The aim was to identify which of 10 crystals that contain selenium had an effective hole mass of 0.276 mₑ within 0.010 mₑ. Candidates were calculated one after the other with optB88-vdW in SIESTA.

Earlier calculations had provided the minimum direct gap for every candidate, as summarised in the following table.

```
candidate   structure  minimum direct gap (eV)
Zn6Se5S            Cm                     1.24
Al2GeSe         I-42d                     1.34
ZnBeTeSe         P3m1                     1.50
Ga2In2Se3S       P3m1                     0.31
Ga3InSe2S2       P3m1                     0.66
Zn6Se5S            R3                     1.31
Ga3InSeS3        P3m1                     0.81
Ge2SeS         Pmn2_1                     1.17
Zn2HgSe2S       I-4m2                     0.46
Li2ZnSnSe4        I-4                     1.31
```

Earlier results for crystals that contain selenium showed that those with a larger minimum direct gap mostly had a larger effective hole mass. This trend guided the choice of candidates.

The calculation for Al2GeSe, the first candidate, yielded 0.563 mₑ. Since the value exceeded the target, the next candidate was chosen with a smaller minimum direct gap. The calculation for Zn2HgSe2S (0.46 eV) yielded 0.146 mₑ. A linear estimate based on the last two results gave a minimum direct gap of about 0.73 eV. The candidate Ga3InSe2S2, with 0.66 eV, was closest and resulted in 0.222 mₑ. Drawing a straight line through the last two results gave an estimated minimum direct gap of about 0.80 eV. The closest remaining candidate was Ga3InSeS3, with 0.81 eV, which gave 0.271 mₑ. This value fell within the tolerance, so the crystal was accepted and the search was concluded.